### Finding the pressure that gives Sn2SeS3 (P3m1) a chosen minimum direct gap

The minimum direct gap of Sn2SeS3 (P3m1) is to be brought to 0.999 eV, within 0.008 eV, by choosing the pressure. PBE+D3(BJ) calculations in VASP are used. Calculations are available only at 0, 1, 2 and 4 GPa.

The search starts at 0 GPa. This gives 1.046 eV. A result that is too high at an extreme setting leaves settings on one side only. The search therefore continued with 1 GPa. This run gave 0.994 eV.

This is within the tolerance, and the search ended. Interpolation between the runs gives exactly 0.999 eV at about 0.90 GPa.